We're looking among 10 crystals of space group Imm2 that contain platinum for one with a formation energy of -0.6154 eV/atom, give or take 0.0200 eV/atom. Each candidate is calculated with PBE in VASP 6.6.1, one after the other.

From earlier calculations, we already know the mean nearest-neighbour distance of each candidate:

```
candidate    mean nearest-neighbour distance (Å)
La2AlPtSn2                                  2.88
MgHfFe2Pt2                                  2.62
La2AlPtGe2                                  2.75
PtW3Si5                                     2.61
La2AlPtPb2                                  2.92
Hf2CoPt2Si4                                 2.45
La2AlPtSi2                                  2.71
SrTiGa2Pt2                                  2.69
PtWSe2S2                                    2.43
GdZn2AgPt2                                  2.72
```

Among crystals of space group Imm2 that contain platinum, a larger mean nearest-neighbour distance has mostly gone with a lower formation energy in earlier results, so we can use the mean nearest-neighbour distance as a guide.

1. We start with GdZn2AgPt2, and its formation energy comes out at -0.6881 eV/atom.
2. The result is below the target, so we pick a crystal with a smaller mean nearest-neighbour distance, namely SrTiGa2Pt2 at 2.69 Å, and get -0.6404 eV/atom.
3. We're under the target, so the next candidate should have a smaller mean nearest-neighbour distance. PtW3Si5 has 2.61 Å, and it comes out at -0.1544 eV/atom.
4. Too high. We go to a larger mean nearest-neighbour distance and take MgHfFe2Pt2, whose mean nearest-neighbour distance is 2.62 Å. That gives -0.5375 eV/atom.

So where does that leave us? Going by the results so far and the rule we used to steer the search, the crystal we want should have a mean nearest-neighbour distance somewhere between 2.62 Å and 2.69 Å. None of the candidates we haven't tried yet falls in that window. The closest we got was SrTiGa2Pt2, at -0.6404 eV/atom, so after four runs this is where the search ends without a match.